Among 9 crystals of space group P-3m1, I searched for one whose c-axis thermal expansion coefficient at 300 K is 10.2 ×10⁻⁶/K to within 0.4 ×10⁻⁶/K. Each candidate was calculated separately with PBEsol in VASP 6.6.1.

Earlier calculations provide the shear modulus for all candidates. I list them here.

| candidate | shear modulus (GPa) |
|---|---|
| Y2O3 | 51.45 |
| BaMg2P2 | 39.50 |
| Cd2SnS3 | 31.02 |
| Sc2InN3 | 124.59 |
| Si3Sn | 41.55 |
| SrZn2N2 | 82.69 |
| Sc2AlN3 | 156.85 |
| SnPb2Se3 | 30.90 |
| MgZn2O3 | 80.25 |

Earlier results for crystals of space group P-3m1 link the two properties: a higher shear modulus mostly means a smaller c-axis thermal expansion coefficient at 300 K. I pick the candidate accordingly.

My first calculation was for Cd2SnS3. It gave 27.0 ×10⁻⁶/K.

To bring the value down, I picked Sc2AlN3, with a higher shear modulus (156.85 GPa), and got 8.2 ×10⁻⁶/K.

To bring the value up, I picked Sc2InN3, with a lower shear modulus (124.59 GPa), and got 9.3 ×10⁻⁶/K.

The result is below the target. Next came SrZn2N2, with a lower shear modulus of 82.69 GPa, which gave 14.2 ×10⁻⁶/K.

After four runs, I am ending the search without a match. Based on the results so far and the rule guiding the search, the crystal I am looking for should have a shear modulus between 82.69 GPa and 124.59 GPa, but none of the untried candidates falls in that range. The closest result was that of Sc2InN3, with 9.3 ×10⁻⁶/K.